Calculations with LDA in GPAW were used to find the pressure at which the lattice parameter a of TaVSi2 (Pmmm) came to 3.3031 Å, to within 0.0050 Å. Runs were available for 0, 5, 10 and 20 GPa, and only for these.

The search began at 0 GPa, which gave 3.3506 Å. 10 GPa was run next and gave 3.3002 Å. It lay on the side indicated by physics, since pressure usually shortens the lattice parameters and the value so far had been too high.

With this the target of 3.3031 Å was met within the tolerance, and the search stopped. An interpolation between the runs placed exactly 3.3031 Å near 9.42 GPa.